Among 11 films with (010) faces, a work function of 5.433 eV (tolerance 0.040 eV) is sought. Each candidate is calculated in turn with PBE using GPAW 26.7.0. The table lists the mean nearest-neighbour distance of every candidate, taken from earlier calculations.

| candidate | crystal structure | film | mean nearest-neighbour distance (Å) |
|---|---|---|---|
| NbAs2(010) | C2/m | 5.1 Å | 2.6017 |
| ZrTiGe2(010) | Amm2 | 7.7 Å | 2.6985 |
| TiAl4Cu(010) | Amm2 | 7.9 Å | 2.6308 |
| HfMoP2(010) | Imm2 | 5.1 Å | 2.4489 |
| TiVSi4(010) | P2_1/m | 7.1 Å | 2.4519 |
| NiPdTe4(010) | C2/m | 6.0 Å | 2.5508 |
| VGeO4(010) | Cmmm | 9.7 Å | 1.8682 |
| TiTaGe2(010) | Amm2 | 7.6 Å | 2.6501 |
| AlAu(010) | P2_1/m | 7.0 Å | 2.5515 |
| PtIrGe2(010) | Pmc2_1 | 6.3 Å | 2.4398 |
| W3Si4Ge2(010) | Fmm2 | 6.9 Å | 2.5507 |

Among films with (010) faces, a larger mean nearest-neighbour distance mostly goes with a smaller work function, according to earlier results. The search uses this.

For HfMoP2(010), the first candidate, the work function comes out as 4.330 eV.

Too low. The next choice is VGeO4(010), whose mean nearest-neighbour distance is smaller at 1.8682 Å. It yields 5.415 eV.

The target value 5.433 eV is met by this crystal, and the search stops.